At which share of Ni replaced by Pt does the maximum atomic spin moment of CoNi3 (Cu3Au type) come to 2.142 μB, within 0.020 μB? Calculations with HSE06 in the unnamed plane-wave code answer this. Runs are available only at the following settings: 0, 66.7, 83.3 and 100 %.

The first run, at 66.7 %, gives 2.414 μB. Since the result lies above the target and one run says nothing about the trend, a second run is made at 83.3 %. It yields 2.468 μB. The result got further from the target, so the next try is at 0 %, on the other side, with a result of 2.151 μB. This is close enough to 2.142 μB, so no further runs are needed.

All runs from this section are collected below, in the order in which they were made.

```
share replaced (%)  max. spin moment of an atom (μB)
66.7                                           2.414
83.3                                           2.468
0                                              2.151
```